Which of 10 crystals that contain aluminium has an effective electron mass of 0.442 mₑ, within 0.010 mₑ? We calculate the effective electron mass one candidate at a time with PBE+D4 in CP2K 2026.2. Prior relaxation of the structures used PBE. The candidates and their minimum direct gap, as obtained in earlier calculations, are:

```
candidate,minimum direct gap (eV)
AlInHgSe2O2 (C2),1.2
LaAlO3 (cubic perovskite),3.5
AlGa5N6 (R3),2.1
Al2CS (R3m),1.8
AlInHgTe2Se2 (C2),0.8
AlGa5As6 (R3),0.4
Al2GaInO6 (Cm),2.6
Al2InP3 (P3m1),1.8
Al4SbAs2P (Pmm2),0.8
Al2Ga5InP8 (Cm),1.2
```

Guided by earlier results for crystals that contain aluminium, in which the effective electron mass is mostly larger where the minimum direct gap is larger, the search proceeds accordingly.

We start with AlGa5N6, which gives 0.188 mₑ. This is too low, so a crystal with a larger minimum direct gap follows: LaAlO3, with 3.5 eV. It gives 0.442 mₑ. The search concludes with this crystal, which matches the target.